Calculations with PBEsol in VASP 6.6.1 are used to determine the share of Si replaced by Ga at which WSi2 (I4/mmm) has a lattice parameter c of 7.8597 Å, to within 0.0100 Å. No settings other than 0, 5.56, 10 and 25 % were considered in the runs.

We begin at 0 %, where the calculation yields 7.8190 Å. With the extreme setting already giving too low a value, the search can only proceed in one direction. The next run therefore uses 5.56 %, and the value it gives is 7.8604 Å. This meets the target of 7.8597 Å within the tolerance, which concludes the search after two runs. Interpolated between the runs, the setting for exactly 7.8597 Å is about 5.47 %.